### Biaxial strain in the (0001) plane and the density of WTeS (P-6m2)

The question addressed here is at which biaxial strain in the (0001) plane the density of WTeS (P-6m2) comes to 9.519 g/cm³, allowing a deviation of 0.030 g/cm³. Calculations with LDA, run in Quantum ESPRESSO, are used to answer it. The settings available for runs are -2.4, -1.2, 0, +1.2 and +2.4 %, and each run uses exactly one of them.

Starting at 0 %, the value obtained is 9.343 g/cm³. The value so far was too low, and since stretching a crystal usually lowers its density, the search moved to −2.4 %, which gave 9.702 g/cm³.

A linear estimate from the last two runs places the target near −1.2 %, so the next run is made at the nearest available setting, −1.2 %. It yields 9.525 g/cm³. That result lies close enough to the target of 9.519 g/cm³, and no further runs were needed.